Which of 13 crystals of three elements has a volume per atom of 24.44 Å³, within 0.80 Å³? To find out, I calculated the volume per atom with vdW-DF-C09 in SIESTA 5.4.2 for one candidate after another. Here are the candidates with their mean atomic mass, which I had before the search.

```json
[
  {"candidate": "SiPbP2 (R3m)", "mean atomic mass (u)": 74},
  {"candidate": "ReMo3S8 (Pmm2)", "mean atomic mass (u)": 61},
  {"candidate": "Al2SbP (P3m1)", "mean atomic mass (u)": 52},
  {"candidate": "GaIn4P5 (I-4)", "mean atomic mass (u)": 68},
  {"candidate": "SrZrO3 (P4/mbm)", "mean atomic mass (u)": 45},
  {"candidate": "LiH2N (Pccn)", "mean atomic mass (u)": 6},
  {"candidate": "Cd4HgSe5 (Cm)", "mean atomic mass (u)": 105},
  {"candidate": "MgSnO2 (Imma)", "mean atomic mass (u)": 44},
  {"candidate": "InSbTe3 (R3m)", "mean atomic mass (u)": 124},
  {"candidate": "Zn2GeO4 (spinel)", "mean atomic mass (u)": 38},
  {"candidate": "Mg2SO (P4/mmm)", "mean atomic mass (u)": 24},
  {"candidate": "GaAgTe2 (I-42d)", "mean atomic mass (u)": 108},
  {"candidate": "GaCuSe2 (I-42d)", "mean atomic mass (u)": 73}
]
```

For crystals of three elements, the earlier data suggest a pattern: the mean atomic mass and the volume per atom mostly rise together. So when I needed a larger volume per atom, I looked at candidates with a higher mean atomic mass.

1. For the first candidate, Zn2GeO4, I obtained 10.49 Å³.
2. Too low. I picked Cd4HgSe5 next, with a higher mean atomic mass of 105 u, and obtained 28.05 Å³.
3. To bring the value down, I turned to a crystal with a lower mean atomic mass. That was SiPbP2, at 74 u, which gave 25.97 Å³.
4. A linear estimate from the last two results points to a mean atomic mass of about 51 u. Among those left, Al2SbP with 52 u comes closest, and its result was 25.03 Å³.

Since this result is within the tolerance, I stopped here. This is the crystal the search was for.